# Screening crystals that contain carbon for a chosen product of resistivity and mean free path

This search covers 11 crystals that contain carbon. The target is a product of resistivity and mean free path of 18.8 ×10⁻¹⁶ Ω m², within 0.8 ×10⁻¹⁶ Ω m², and each candidate gets its own PBEsol run in VASP.

For each candidate, the volume per atom is known from earlier calculations:

```
candidate         volume per atom (Å³)
Hf2InC (R3m)                    17.204
TiTaNbC3 (I4mm)                 10.666
Ta2NbCN2 (Pm)                   11.491
Ta2NbC3 (Immm)                  10.981
Ta2VSiC2 (I4mm)                 13.005
Ti3CN2 (P-3m1)                   9.504
TiMoC (P3m1)                    12.307
ZrTiC2 (P4/mmm)                 11.433
HfNb2CN2 (P-3m1)                10.978
Ti2NbCN2 (I4mm)                  9.937
TiVMoC2 (R3m)                   10.906
```

Earlier results show a trend for crystals that contain carbon. A larger volume per atom usually comes with a larger product of resistivity and mean free path. We choose candidates with this in mind.

For Ta2NbC3, the first candidate, the product of resistivity and mean free path is 7.9 ×10⁻¹⁶ Ω m². Below target. Ta2VSiC2 has a larger volume per atom, 13.005 Å³, and gives 26.6 ×10⁻¹⁶ Ω m². Fitting a straight line to the last two results points to about 12.161 Å³ in volume per atom. Among those left, TiMoC is nearest with 12.307 Å³. Its result is 18.5 ×10⁻¹⁶ Ω m². TiMoC meets the target with 18.5 ×10⁻¹⁶ Ω m². The search took three runs.